Task: which of 9 crystals that contain carbon has a density of 7.8 g/cm³, within 0.2 g/cm³? We calculate the density with PBE in VASP, one candidate at a time.

We already know the mean atomic mass of all candidates. The table gives it.

```
candidate    structure  mean atomic mass (u)
W3MoC4            Amm2                 86.94
Si2GeSn2CN8         Pm                 35.02
Ag2CO3            C2/c                 45.96
Al3Pt3BC          Amm2                 86.13
Ta3Nb3P2C4         R32                 77.63
TiGeSnC           Pmm2                 62.80
Si6C               R3m                 25.79
Nb6CN2            P312                 66.38
Si7GeC8           P3m1                 22.83
```

Among crystals that contain carbon, the density is mostly higher where the mean atomic mass is higher. This is known from earlier results. We choose candidates with it in mind. First we calculate Si6C. Its density is 2.5 g/cm³. The result is too low, so we go to a higher mean atomic mass. The next candidate is TiGeSnC (mean atomic mass 62.80 u). We get 5.3 g/cm³. Too low. We move to a higher mean atomic mass and choose Ta3Nb3P2C4, whose mean atomic mass is 77.63 u. The result is 8.4 g/cm³. Too high. We move to a lower mean atomic mass and choose Nb6CN2, whose mean atomic mass is 66.38 u. The result is 7.9 g/cm³. This matches the target of 7.8 g/cm³. The search ends here.